Screening crystals of space group I-4 that contain tin for a chosen band gap

The question here is which of 10 crystals of space group I-4 that contain tin has a band gap of 0.52 eV, within 0.09 eV. We calculate the band gap one candidate at a time with PBEsol in VASP. The table below lists the volume per atom for each candidate, taken from earlier calculations.

| candidate | volume per atom (Å³) |
|---|---|
| SiSnS4 | 24.55 |
| SrCaSnPbO6 | 13.62 |
| TiSnS4 | 25.26 |
| Hg2GeSnP4 | 23.59 |
| Zn2GeSnP4 | 20.99 |
| Cd2GeSnP4 | 23.60 |
| Si4Ge5Sn | 22.45 |
| SrCaHfSnO6 | 12.98 |
| Si4SnC5 | 11.27 |
| MgIn2SnAs4 | 27.88 |

To choose the next candidate, we lean on earlier results for crystals of space group I-4 that contain tin, which show that those with a larger volume per atom mostly have a smaller band gap.

The first candidate is SrCaSnPbO6, which gives 0.93 eV.

The result exceeds the target. The next choice, Zn2GeSnP4, has a larger volume per atom of 20.99 Å³ and gives 1.02 eV.

That went the wrong way: Zn2GeSnP4 took us away from the target. The volume per atom is only a rough guide. A larger volume per atom is needed, and Cd2GeSnP4 (23.60 Å³) is calculated next, returning 0.60 eV.

That settles it: this is the crystal we were looking for, found after three runs.